The aim was to find the strain along [001] under uniaxial stress at which the density of Al4CuRu (P2_1/m) reached 4.645 g/cm³, within 0.007 g/cm³. Calculations with PET-MAD-S 1.6 in UPET were used. Runs were possible only at -3, -1.5, 0, +1.5 and +3 %.

The first run, at 0 %, gave 4.690 g/cm³. The last value came out too high. As stretching a crystal usually lowers its density, the appropriate side was clear, and +3 % produced 4.624 g/cm³. A straight line through the last two runs reached the target at about +2.0 %. The nearest available setting, +1.5 %, gave 4.659 g/cm³. Between +1.5 % and +3 %, adjacent among the available settings, the result passed through 4.645 g/cm³. Neither run was within the tolerance, however. The best was +1.5 % (4.659 g/cm³). Linear interpolation placed the target at roughly +2.1 %.

For reference, each run is listed below in order of execution.

| strain (%) | density (g/cm³) |
|---|---|
| 0 | 4.690 |
| 3 | 4.624 |
| 1.5 | 4.659 |